We want the volume per atom of Si (Pm-3m) to come to 23.337 Å³, give or take 1.000 Å³, and we look for the share of Si replaced by Bi that does this. Each run is an r2SCAN calculation in VASP 6.6.1. We can only run the calculation at the following settings: 0, 25, 62.5, 87.5 and 100 %.

Our first calculation is at 100 %. It gives 34.407 Å³.

With the first run at one end of the range giving too high a value, the search can only continue toward the other end. The next step is 87.5 %, which yields 32.507 Å³.

Drawing a straight line through the last two points, we expect the target at about 27 %. At 25 %, the nearest setting we can use, the result is 20.815 Å³.

The target lies between the results at 25 % and 87.5 %, so we try 62.5 %, which lies between them. It gives 27.819 Å³.

Here the search ends without a match. The results for 25 % and 62.5 % lie on either side of 23.337 Å³, and both are outside the tolerance. The better of the two is 25 %, at 20.815 Å³. Linear interpolation puts the target at about 39 %.